Tuning the density of ZrO2 (Pca2_1) by strain along [010] under uniaxial stress

The strain along [010] under uniaxial stress giving ZrO2 (Pca2_1) a density of 5.95 g/cm³ (within 0.01 g/cm³) is sought. Each run uses PBE in VASP. Runs are available only at -3, -1.5, 0, +1.5 and +3 %.

Start at 0 %. Result: 5.87 g/cm³.

Value so far is too low. Since stretching a crystal usually lowers its density, the next setting is -3 %, which gives 5.95 g/cm³. This is within the tolerance around the target of 5.95 g/cm³, so the search ends here after two runs.